### Screening crystals of space group P-42_1m for a target volume per atom

To find a volume per atom of 8.90 Å³ within 0.90 Å³ among 13 crystals of space group P-42_1m, we calculated the candidates one at a time with PET-OMat-S in UPET.

The candidates and their known values of mean atomic mass are listed below.

| candidate | mean atomic mass (u) |
|---|---|
| ZrTiO4 | 34 |
| AlAsO4 | 28 |
| NbAlO4 | 31 |
| MgTaNbO6 | 44 |
| SiGeO4 | 27 |
| NaSn5 | 103 |
| VAlO4 | 24 |
| TaAlO4 | 45 |
| NaPb5 | 176 |
| AgInTe2 | 119 |
| MgZnF4 | 28 |
| GeSnO4 | 43 |
| SnSiO4 | 35 |

Among crystals of space group P-42_1m, a higher mean atomic mass has mostly gone with a larger volume per atom in earlier results, and the search uses that as a guide.

1. We start with TaAlO4, which gives 10.99 Å³.
2. The result is above the target, so the next candidate should have a lower mean atomic mass. SnSiO4, with 35 u, comes out at 10.20 Å³.
3. Too high. We move to a lower mean atomic mass and try AlAsO4 (28 u), which gives 9.39 Å³.

This is the crystal the search was after, found after three runs.